Calculations with LDA, carried out in CP2K for one candidate after another, are used to find which of 10 crystals of space group P3m1 has a minimum direct gap of 2.09 eV within 0.10 eV. For the structures themselves, a prior relaxation with PBE was used.

The table below lists the mean atomic mass of each candidate, which is already known.

| candidate | mean atomic mass (u) |
|---|---|
| ScAl2BN4 | 20.7 |
| YGaP2 | 55.1 |
| Al7GaN8 | 23.2 |
| SiGe | 50.4 |
| SiPbC2 | 64.8 |
| AlBN2 | 16.5 |
| Si3SnC4 | 31.4 |
| ScAlGa4N6 | 36.2 |
| YAl4BN6 | 24.3 |
| Zr3Si5C8 | 31.9 |

Among crystals of space group P3m1, a higher mean atomic mass has mostly gone together with a smaller minimum direct gap in earlier results, and the search makes use of this.

For YGaP2, the first candidate, the calculation gives 0.83 eV.

Since the value falls short of the target, the search moves to ScAlGa4N6, whose mean atomic mass of 36.2 u is lower. Its result is 2.15 eV.

Since this falls within the tolerance, the search is complete and this crystal is the answer.